Among 10 antimony-doped crystals, the crystal with a change in volume per atom of 2.14 %, within 0.10 %, was searched for by calculating candidates individually with PBEsol in VASP 6.6.1. Prior calculations have established the distance to the site's neighbours of all the candidates, and we summarise them as follows.

```
candidate,crystal structure,defect,mean distance to neighbours (Å)
Mg6SeS5,P3m1,"Sb-doped, cell of 48 atoms",2.726
SiO2,P4_12_12,"Sb-doped, cell of 24 atoms",1.976
Si2GeN4,Pm,"Sb-doped, cell of 28 atoms",2.005
Si3GeSn4,R3m,"Sb-doped, +1% biaxial strain in the (0001) plane, cell of 32 atoms",2.714
TiSi,Cmmm,"Sb-doped, cell of 32 atoms",2.845
Al4As3P,Amm2,"Sb-doped, cell of 32 atoms",2.598
TiSnO4,F-43m,"Sb-doped, cell of 24 atoms",1.920
ZnCd2HgTe4,P3m1,"Sb-doped, cell of 32 atoms",2.682
TaSi2,P6_422,"Sb-doped, cell of 27 atoms",2.913
Pb4Se3S,R-3m,"Sb-doped, cell of 32 atoms",3.066
```

Earlier data for antimony-doped crystals suggest that the distance to the site's neighbours and the change in volume per atom vary in opposite directions: where the distance to the site's neighbours is larger, the change in volume per atom is mostly smaller. The choice of candidates followed this pattern.

For the first candidate, Sb-doped TiSi, the calculation gave 2.81 %. The result lies above the target. The next candidate, Sb-doped Pb4Se3S, has a larger distance to the site's neighbours (3.066 Å) and gave 0.15 %. Joining the last two results by a straight line gives a distance to the site's neighbours of approximately 2.901 Å for the target. The candidate nearest to this, Sb-doped TaSi2 (2.913 Å), returned 2.34 %. The search was therefore concluded without a match. The results, taken together with the guiding rule, place the distance to the site's neighbours of the sought crystal between 2.913 Å and 3.066 Å, whereas no remaining candidate lies in that interval. Of the crystals examined, Sb-doped TaSi2 came nearest, with 2.34 %.